This entry records a search over strain along [100] under uniaxial stress for AuBr (P4_2/ncm). The target is an electronic permittivity of 6.245, within 0.008, and each run is a PBE+D3(BJ) calculation in VASP. The available runs cover -2, -1, 0, +1 and +2 % and nothing in between.

My first calculation is at 0 %. It gives 6.323.

The value is too high. With a single run I cannot tell the direction, so I make a second run at -1 %, which gives 6.365.

A straight line through the last two runs reaches the target at about +1.9 %. The nearest setting available is +2 %, which gives 6.242.

That is close enough, so no further runs were needed.